For ScAgO3 (P6_3cm), the question was which pressure would bring the volume per atom to 12.504 Å³, within 0.030 Å³. Runs with PBE in VASP were made to settle it. Only 0, 2, 4 and 8 GPa were open to calculation, so the answer had to be chosen from among these values.

We began at 0 GPa and obtained 12.654 Å³. The result so far was too high. Since pressure lowers the volume per atom, the next run used 2 GPa, which gave 12.486 Å³. This fell within the tolerance, so the search was complete after two runs. Interpolated between the runs, the value of 12.504 Å³ itself corresponded to about 1.79 GPa.